# Locating the pressure at which TiN (rock salt) attains a given lattice parameter a

We sought the pressure at which the lattice parameter a of TiN (rock salt) reaches 4.1962 Å to within 0.0030 Å, using PBEsol calculations in GPAW 26.7.0. Runs are available at 0, 3, 6, 9 and 12 GPa and at no other settings.

The first run was performed at 9 GPa and gave 4.1712 Å.

The current result was too low, and given that pressure usually shortens the lattice parameters, the appropriate next setting was 6 GPa. This run returned 4.1837 Å.

A linear estimate based on the last two runs places the target near 3.0 GPa. We therefore calculated at 3 GPa, the closest available setting, and obtained 4.1968 Å.

The result is within the tolerance, and no further runs were needed. In total the search took three runs.